**Finding the pressure at which TiTaPd2Si4 (Pm) reaches a chosen volume per atom**

This part asks at which pressure the volume per atom of TiTaPd2Si4 (Pm) comes to 14.935 Å³, with a tolerance of 0.050 Å³. To answer this, calculations were run with PBE in the unnamed plane-wave code. Calculations can only be carried out at the following settings: 0, 2.5, 5 and 10 GPa.

The value at 0 GPa, the first setting tried, is 15.344 Å³. Because pressure lowers the volume per atom, and the value at this point is too high, it makes sense to move to 2.5 GPa. This run gave 15.056 Å³. The direction was right, but the step was not large enough, so 5 GPa is tried next and gives 14.785 Å³. In the end, no setting meets the tolerance. The target of 14.935 Å³ is bracketed by the neighbouring settings 2.5 GPa and 5 GPa, of which 2.5 GPa is closer, giving 15.056 Å³. If the result changes linearly between them, the target would be reached at about 3.6 GPa.